**Search over share of Si replaced by Ge for the target lattice parameter a of TiSi (Pnma)**

Runs with PBE in CP2K determine at which share of Si replaced by Ge the lattice parameter a of TiSi (Pnma) equals 6.5584 Å, within 0.0030 Å. The available runs cover 0, 6.25, 12.5 and 25 % and no other settings.

The search begins at 6.25 %, with a result of 6.5518 Å.
Too low, and with only one run the right direction is unclear, so we probe 0 %, which returns 6.5373 Å.
We turn back and run at 25 %, on the other side, which gives 6.5903 Å.
A straight line through the two latest results meets the target near 10.0 %, so the next run uses 12.5 % and returns 6.5588 Å.
This lies within the tolerance of the target, so the search ends here.